Calculations with GFN1-xTB in tblite 0.8.0 are used to find a biaxial strain in the (100) plane for B3PN2 (Imm2). At that setting, the volume per atom should equal 7.855 Å³ within 0.030 Å³. Runs are possible at 0, +1.2, +2.4 and +3.6 %, and at no other setting.

The first setting is 0 %. It gives 7.784 Å³.

The current value is too low. We recall that stretching a crystal usually gives it more volume. This points to +1.2 % as the next setting, and the calculation gives 7.942 Å³. The target of 7.855 Å³ falls between the results of 0 % and +1.2 %, which are adjacent settings. Both miss the tolerance. We therefore report 0 % as the closest, with 7.784 Å³. A linear estimate gives about +0.5 % for the target.